This report covers a search for the biaxial strain in the (0001) plane that gives Rb2PdC2 (P-3m1) a band gap of 1.52 eV within 0.01 eV, based on PBE calculations in Quantum ESPRESSO. Only -1.5, -0.75, 0, +0.75 and +1.5 % are available as settings for the runs.

A first run at 0 % gives a value of 1.55 eV. Since the value is too high and one run does not show the trend, the next run is at -1.5 %. Result: 1.60 eV.

Fitting a straight line to the last two results puts the target near +0.90 %. A run at +0.75 %, the nearest available setting, yields 1.52 eV. +0.75 % gives 1.52 eV, which is within tolerance. The search is complete after three runs.

The following table records each of the runs above in the sequence in which they were made.

```
strain (%)  band gap (eV)
0                    1.55
-1.5                 1.60
0.75                 1.52
```